The biaxial strain in the (001) plane at which the mean nearest-neighbour distance of TiO2 (rutile) reaches 1.950 Å, within 0.002 Å, is sought here by calculations with Buckingham in LAMMPS. The settings considered here are restricted to 0, +1.2, +2.4 and +3.6 %.

Starting at 0 %, the calculation gives 1.927 Å. It is known that stretching a crystal usually moves its atoms apart. With the current value too low, the calculation was therefore repeated at +2.4 %, which yielded 1.960 Å. From a straight line through the two most recent results, the target is expected at about +1.7 %. The run is made at +1.2 %, the nearest available setting, and gives 1.949 Å. The result is therefore sufficiently close to the target of 1.950 Å, and no further runs were needed.